Using PW91+SOC in GPAW, we searched for the biaxial strain in the (0001) plane that brings the band gap of GaAlN2 (P3m1) to 2.88 eV, with a tolerance of 0.02 eV. Before these calculations, the crystal structures had been relaxed with PBEsol. The set of settings we were able to run comprises 0, +1, +2 and +3 % and nothing else.

The first run, at 0 %, gave 2.98 eV. Since the first result was too high and had come from a setting at the edge of the range, every remaining candidate lay on a single side of it. The search moved to +2 %, and this run gave 2.71 eV. A linear estimate from the latest two points places the target at roughly +0.7 %, and the run at the nearest setting, +1 %, returned 2.89 eV. Since this is within the tolerance, the search was complete.